We search 12 films that contain antimony for an electron affinity of 3.63 eV, allowing 0.03 eV either way. One candidate at a time, the electron affinity is calculated with WC in GPAW 26.7.0. All calculations start from crystal structures relaxed with r2SCAN. Earlier calculations provide the band gap of every candidate, as listed here.

| candidate | crystal structure | film | band gap (eV) |
|---|---|---|---|
| GaIn2SbAs2(010) | Imm2 | 19.3 Å | 0.29 |
| InAlSb2(11-20) | P3m1 | 6.7 Å | 0.57 |
| GaSb(10-10) | wurtzite | 11.2 Å | 0.41 |
| AlGaSbAs(11-20) | R3m | 8.3 Å | 0.85 |
| Ga3In2Sb5(100) | Imm2 | 6.7 Å | 0.24 |
| Al4InSb4P(100) | I-4 | 9.6 Å | 0.52 |
| PbSbS2Br(100) | C2/m | 20.5 Å | 0.63 |
| Ga5Sb3As2(100) | Imm2 | 8.4 Å | 0.82 |
| InSb(11-20) | wurtzite | 9.2 Å | 1.08 |
| B3SbAs2(11-20) | P3m1 | 7.0 Å | 0.40 |
| Ge2BiSbTe5(010) | Cm | 6.1 Å | 0.92 |
| Al2InSb3(100) | I-4m2 | 11.1 Å | 0.53 |

When choosing among films that contain antimony, it helps that a larger band gap has mostly gone with a smaller electron affinity in earlier results for such crystals. We let this guide the search.

The search opens with PbSbS2Br(100), whose calculated electron affinity is 4.12 eV. That is too high, so next we take a crystal with a larger band gap: InSb(11-20), whose band gap is 1.08 eV. It gives 3.61 eV. That makes this crystal the one we wanted, and the search is done.